At what biaxial strain in the (001) plane does the elastic constant C13 of AlGa2N3 (I-4m2) come to 152.54 GPa, within 0.40 GPa? This is settled by calculations with Quantum ESPRESSO using PBEsol. It should be kept in mind that the available settings are limited to -1, -0.5, 0, +0.5 and +1 %.

Starting at +0.5 %, one obtains 150.53 GPa.

Being too low, the value calls for a second run to find the direction, and at -0.5 % this yields 154.85 GPa.

A straight line through the last two runs reaches the target at about +0.03 %, and the nearest available setting, 0 %, gives 152.63 GPa.

The result is therefore close enough to the target, and the search concluded after three runs.

For reference, the table below lists every run discussed so far, arranged in the sequence in which it was performed.

```
strain (%)	C13 (GPa)
0.5	150.53
-0.5	154.85
0	152.63
```